**Finding the biaxial strain in the (001) plane at which CoNi2RuSi8 (P4mm) attains a chosen mean nearest-neighbour distance**

At what biaxial strain in the (001) plane does CoNi2RuSi8 (P4mm) reach a mean nearest-neighbour distance of 2.340 Å, within 0.001 Å? I addressed this with a series of PBE calculations in VASP. Calculations can be carried out only at the following settings: -1, -0.5, 0, +0.5 and +1 %.

I began at −0.5 % and obtained 2.336 Å. Given that stretching a crystal usually moves its atoms apart, and that the value so far was too low, the appropriate next setting was 0 %. At this setting I found 2.339 Å. With this value inside the tolerance, I stopped the search after two runs in total.